Choosing the strain along [111] under uniaxial stress for a target volume per atom in Fe4Co3Ni (Im-3m)

The task is to find the strain along [111] under uniaxial stress at which the volume per atom of Fe4Co3Ni (Im-3m) reaches 11.674 Å³, within 0.010 Å³. We answer this with MEAM calculations in LAMMPS. Calculations are limited to this set: -2, -1, 0, +1 and +2 %.

The first run, at 0 %, gives 11.602 Å³. It helps to remember that stretching a crystal usually gives it more volume. Our value is too low, so +2 % is the next setting on the right side, and it gives 11.735 Å³. The linear estimate from the last two runs is about +1.1 %. At +1 %, the nearest available setting, we get 11.668 Å³. This is within the tolerance of the target, so the search stops here.